A screen of crystals of space group R3m for a chosen elastic constant C11

This search asks which of 10 crystals of space group R3m reaches an elastic constant C11 of 103.8 GPa, within 5.0 GPa. The elastic constant C11 is computed for a single candidate at each step, with PET-OMat-S+D3(BJ) in UPET. For each candidate, the mean nearest-neighbour distance is known from earlier calculations and appears below.

| candidate | mean nearest-neighbour distance (Å) |
|---|---|
| Zr2BrN2Cl | 2.3614 |
| In2AsP | 2.5769 |
| NiICl | 2.5256 |
| Cd2PI | 2.6056 |
| LiInTe2 | 2.6979 |
| GaAlSb2 | 2.6580 |
| Ti2BrN2Cl | 2.2258 |
| Zn7Se2S5 | 2.3490 |
| Zr2Pt2SiGe | 2.6233 |
| Hf2BrN2Cl | 2.3430 |

Earlier results for crystals of space group R3m show that those with a larger mean nearest-neighbour distance mostly have a lower elastic constant C11. We use this to guide the choice.

The first candidate is Cd2PI, with an elastic constant C11 of 65.1 GPa. With the result below the target, the next choice is NiICl, which has a smaller mean nearest-neighbour distance of 2.5256 Å. Its result is 101.7 GPa. This crystal is the one we were looking for, and the search stops here.